Among 11 films that contain indium, one with an electron affinity of 4.760 eV (tolerance 0.040 eV) is sought. Each candidate is calculated in turn with PBEsol in GPAW 26.7.0.

Known band gaps of the candidates, from earlier calculations:

```
candidate           crystal structure    film  band gap (eV)
TaInO4(001)                      P2/c   5.2 Å            2.8
AlInAs2(11-20)                    R3m  10.4 Å            0.8
InAuSe2(11-20)                    R3m   4.3 Å            1.8
In2AsN(11-20)                     R3m   3.9 Å            1.3
AlGa3In2As6(10-10)               P31m  12.3 Å            1.0
ScInN2(010)                      Pmmn   4.6 Å            1.3
AlGaInSb3(11-20)                 P3m1   4.4 Å            1.1
AlIn2Cu3O6(100)                  C2/m   7.0 Å            0.2
AlIn2P3(010)                       Cc  12.2 Å            1.2
AlIn2Sb2P(010)                   Imm2   8.8 Å            0.4
AlGaIn2As4(010)                    Cm   6.2 Å            0.3
```

Among films that contain indium, a larger band gap has mostly gone with a smaller electron affinity in earlier results, and the choice follows this. The first candidate is AlIn2Cu3O6(100), with an electron affinity of 5.486 eV. The result is too high. AlGa3In2As6(10-10), with the larger band gap of 1.0 eV, follows and gives 3.979 eV. A linear estimate places the target near a band gap of 0.6 eV. Of the remaining candidates, AlIn2Sb2P(010) (0.4 eV) is closest and yields 4.183 eV. The result is too low. AlGaIn2As4(010), with the smaller band gap of 0.3 eV, follows and gives 4.767 eV. This is the crystal sought. The search took four runs.